# Crystals of space group R3m screened for a target minimum direct gap

Calculations with PBEsol+D3 in SIESTA 5.4.2 are used to search 12 crystals of space group R3m. The target is a minimum direct gap of 2.1 eV, with a tolerance of 0.1 eV. One candidate is calculated at a time. A prior relaxation with PBEsol provided the crystal structures.

The table gives the mean atomic mass of each candidate. These values are known in advance.

| candidate | mean atomic mass (u) |
|---|---|
| Al2GaInN4 | 36.82 |
| Al5As3P2 | 42.16 |
| Ga5As3P2 | 63.53 |
| Al3In2SbAs4 | 73.20 |
| Al3Ga2Sb4As | 78.24 |
| Al2GaIn2P5 | 50.82 |
| Al2GaIn2N5 | 42.34 |
| MgZnTe2 | 86.22 |
| AlInCdO4 | 45.46 |
| Al4GaP5 | 33.25 |
| Al3Ga2SbAs4 | 64.18 |
| Al2GaIn2As5 | 72.79 |

Earlier results suggest a rule that holds for crystals of space group R3m. Where the mean atomic mass is higher, the minimum direct gap is mostly smaller. We follow this rule in choosing candidates.

First, Al3Ga2Sb4As is calculated. Its minimum direct gap is 0.3 eV. Too low. We move to a lower mean atomic mass and select Al4GaP5, with 33.25 u. There the value is 2.2 eV. With this result the target is met. The search ends here.